## The Young's modulus of crystals that contain aluminium and the search for a wanted value

The aim of this search is to find which of 12 crystals that contain aluminium has a Young's modulus of 541.18 GPa, within 5.00 GPa. The Young's modulus is calculated with WC in SIESTA 5.4.2 for one candidate at a time. Earlier calculations give the mean nearest-neighbour distance for each candidate, as shown in the following table.

| candidate | structure | mean nearest-neighbour distance (Å) |
|---|---|---|
| AlP | zinc blende | 2.380 |
| Al2Pt | antifluorite | 2.574 |
| AlGa2As3 | I-4m2 | 2.466 |
| Al2Au | antifluorite | 2.618 |
| AlN | rock salt | 2.030 |
| AlGa2 | fluorite | 2.673 |
| Al3Sn | Cmmm | 2.987 |
| Al2In | CdI2 type | 2.914 |
| Al3InP4 | P-43m | 2.407 |
| CaAl2C2 | P2/m | 2.091 |
| ZnAlPSe | R3m | 2.379 |
| Al3Ga | Cmmm | 2.834 |

Among crystals that contain aluminium, earlier results show that those with a larger mean nearest-neighbour distance mostly have a lower Young's modulus. This trend guided the choice of candidates.

Starting with AlGa2As3, the calculated Young's modulus is 103.52 GPa. With the result too low, AlN is chosen next for its smaller mean nearest-neighbour distance of 2.030 Å. It gives 540.71 GPa. Since this lies within the tolerance, the crystal in question is the one sought, and the search stops after two runs.